From a set of 10 point defects in crystals that contain silicon, a crystal with a defect formation energy of -3.3 eV (tolerance 0.2 eV) is sought. The calculations are carried out with PBEsol in VASP, for one candidate at a time. The following table lists the outward shift of the neighbours of the candidates, taken from previous calculations.

| candidate | crystal structure | defect | mean outward shift of neighbours (Å) |
|---|---|---|---|
| SiGeO4 | Pmmm | Si-on-Ge antisite (site 2 of 2), cell of 36 atoms | -0.1 |
| Hf2TiSiO8 | Cmm2 | O vacancy (site 2 of 4), cell of 23 atoms | 0.1 |
| NbSi3C4 | P3m1 | C vacancy (site 2 of 4), cell of 31 atoms | 0.2 |
| ZrCuSiP | P4/nmm | Zr vacancy, cell of 31 atoms | 0.0 |
| Ti4Pt4SiGe3 | Amm2 | Ti vacancy (site 1 of 3), cell of 23 atoms | 0.0 |
| Ti2TaNbSi4 | Pmmm | Ta vacancy, cell of 31 atoms | -0.1 |
| CoNi3Si8 | I4/mmm | Si-on-Ni antisite (site 1 of 2), cell of 24 atoms | 0.1 |
| SiSn3O8 | Cmmm | Sn vacancy (site 1 of 2), cell of 23 atoms | 0.1 |
| W3MoSi8 | P2/m | Si vacancy (site 1 of 4), cell of 23 atoms | 0.0 |
| WSiGe | Cmmm | Ge vacancy, cell of 35 atoms | -0.1 |

Previous results for point defects in crystals that contain silicon suggest that the defect formation energy is mostly higher when the outward shift of the neighbours is larger, and the candidates are chosen accordingly.

The first candidate is the Si vacancy in W3MoSi8, whose defect formation energy comes out as 3.0 eV. That is too high, so the next candidate has a smaller outward shift of the neighbours: the Si-on-Ge antisite in SiGeO4, at -0.1 Å. It gives -3.2 eV. This crystal therefore meets the target of -3.3 eV within the tolerance and is the one sought.